Pressure needed for a chosen lattice parameter a in Ba3MgNb2O9 (P-3m1)

Target: a lattice parameter a of 5.6700 Å for Ba3MgNb2O9 (P-3m1), within 0.0060 Å. I vary the pressure and calculate with PBEsol, using Quantum ESPRESSO. Runs are possible at 0, 2.5, 5, 7.5 and 10 GPa only.

I begin with 0 GPa and get 5.7609 Å. So far the result is too high. I know that pressure usually shortens the lattice parameters. That points to 2.5 GPa, and there I got 5.7284 Å.

A linear estimate gives about 7.0 GPa. I take 7.5 GPa, the nearest setting, and get 5.6709 Å. This result is within the tolerance, so no further runs are needed.